Which biaxial strain in the (001) plane gives ZrTi2N3 (Immm) a mean nearest-neighbour distance of 2.133 Å, within 0.001 Å? Runs with PBEsol in VASP 6.6.1 settle it. The search is limited to -0.5, 0, +0.5 and +1 %, as runs at other settings are not possible.

Starting at 0 % gives 2.121 Å. So far the result is too low. Because stretching a crystal usually moves its atoms apart, the search moves to +0.5 %, which gives 2.128 Å. A straight line through the last two runs reaches the target at about +0.86 %. The nearest available setting is +1 %, which gives 2.133 Å. That result is close enough to 2.133 Å. The search stops after three runs.